Screening crystals that contain zinc for a target formation energy

Aim: find which of 15 crystals that contain zinc has a formation energy of -1.154 eV/atom, within 0.090 eV/atom. The formation energy is calculated with LDA in VASP 6.6.1, one candidate at a time. The candidates and their mean nearest-neighbour distance, as known from earlier calculations, are as follows.

| candidate | mean nearest-neighbour distance (Å) |
|---|---|
| Y3ZnN (Pm-3m) | 2.527 |
| MgZn3Se4 (Pm-3m) | 2.635 |
| Zn3As2P4 (P-43m) | 2.427 |
| ZnAg3 (Cmmm) | 2.768 |
| ZnIn2Se2S2 (Cmm2) | 2.393 |
| MgZnO2 (Fd-3m) | 2.087 |
| ZrZn6W (P4/mmm) | 2.691 |
| Mg3Zn5S8 (Pm) | 2.318 |
| Mg3Zn2CdSe6 (P3m1) | 2.486 |
| SrZn2Ag2 (I4/mmm) | 2.689 |
| Zn4SiGe3N8 (P1) | 1.852 |
| Zn3CdTe2S2 (P3m1) | 2.432 |
| MgZnO2 (I-42d) | 1.923 |
| Zn4SeO7 (F-43m) | 1.847 |
| TiZnAu6 (P4/mmm) | 2.797 |

Earlier data on crystals that contain zinc: mean nearest-neighbour distance and formation energy mostly rise together. So a larger mean nearest-neighbour distance points to a higher formation energy. This guides the selection.

The first candidate, MgZnO2 (Fd-3m), gives -2.378 eV/atom.

Too low. So the next candidate has a larger mean nearest-neighbour distance. This is MgZn3Se4, at 2.635 Å. Result: -0.612 eV/atom.

A straight line through the last two results puts the target at a mean nearest-neighbour distance of about 2.467 Å. Of the candidates left, Mg3Zn2CdSe6 comes nearest with 2.486 Å, and it gives -0.909 eV/atom.

A straight line through the last two results puts the target at a mean nearest-neighbour distance of about 2.363 Å. Closest among those left is ZnIn2Se2S2 (2.393 Å), which gives -0.632 eV/atom.

ZnIn2Se2S2 moved the value away from the target, against the rule of thumb. The mean nearest-neighbour distance alone does not decide the result. The search continues. To lower the result, the search moves to a smaller mean nearest-neighbour distance with Mg3Zn5S8 (2.318 Å), which gives -1.111 eV/atom.

This crystal meets the target. The search is complete.